Na3Sb (P6_3/mmc): share of Na replaced by K required for a target lattice parameter c

The question is at which share of Na replaced by K the lattice parameter c of Na3Sb (P6_3/mmc) reaches 9.709 Å, within 0.100 Å. Calculations with MS2 in VASP answer it. No settings other than 0, 66.7, 83.3 and 100 % were accessible to the calculations.

At 66.7 %, the first run yields 10.069 Å. Since the value is too high and one run leaves the direction open, the next run is at 100 %, giving 10.785 Å. Since the last step went the wrong way, the search turns to 0 %, which gives 9.410 Å. The target of 9.709 Å lies between the results for the neighbouring settings 0 % and 66.7 %, yet neither comes within the tolerance. The closer is 0 %, with 9.410 Å, and a straight line between the two results reaches the target at about 30 %.